At which share of Ge replaced by Si does the band gap of Ge3N4 (I-43d) come to 2.989 eV, to within 0.100 eV? Calculations with PBE in SIESTA 5.4.2 are used to find out. All calculations used geometries relaxed beforehand with PBEsol. Only the settings 0, 16.7, 50, 83.3 and 100 % can be run.

At 16.7 %, the calculated value is 2.327 eV. As the value is too low and one run gives no direction, a second calculation is performed at 50 %, with the result 3.042 eV. The result is within the tolerance, so no further runs are needed. Total: two runs. Interpolated between the calculated settings, the point at which the value equals 2.989 eV lies at about 47.5 %.